This search fixes the biaxial strain in the (010) plane for which MgTa2SnO8 (Amm2) reaches an effective electron mass of 1.06 mₑ, give or take 0.01 mₑ. Calculations: PBE, Quantum ESPRESSO. We can run the calculations only at -1, -0.5, 0, +0.5 and +1 %.

At 0 % the calculation returns 1.03 mₑ.

Below target, direction unknown. Second run at +0.5 %: 1.05 mₑ.

That lies close enough to 1.06 mₑ, and the search ends after two runs.